Finding a target formation energy among crystals that contain titanium

Question: which of 8 crystals that contain titanium has a formation energy of -2.41 eV/atom, within 0.03 eV/atom? The formation energy is calculated with PBE+D3(BJ) in the unnamed code, one candidate at a time.

Known beforehand: the mean atomic mass of every candidate.

| candidate | mean atomic mass (u) |
|---|---|
| ZrTiSe2S2 (P3m1) | 60.19 |
| Ti2SnS6 (P-3m1) | 45.20 |
| Ti3Br2Cl4F6 (C2/m) | 37.28 |
| Ti3ReSe3S5 (P3m1) | 60.59 |
| TiSeS (R3m) | 52.97 |
| HfTiS4 (P-3m1) | 59.10 |
| TiW3Te4S4 (Pm) | 103.17 |
| TiNbSnSe6 (Cm) | 81.48 |

Earlier results for crystals that contain titanium show a trend. Those with a higher mean atomic mass mostly have a higher formation energy. This guides the choice. Start with ZrTiSe2S2. Result: -1.36 eV/atom. The result is above the target. So the next pick is Ti2SnS6, with a lower mean atomic mass of 45.20 u. It gives -1.10 eV/atom. Ti2SnS6 breaks the rule of thumb. Its result lies further from the target. Other factors besides the mean atomic mass matter. The search continues. Since the result is too high, the next candidate has a lower mean atomic mass. This is Ti3Br2Cl4F6, with 37.28 u. Its result: -2.41 eV/atom. The result is within the tolerance. The search ends with this crystal.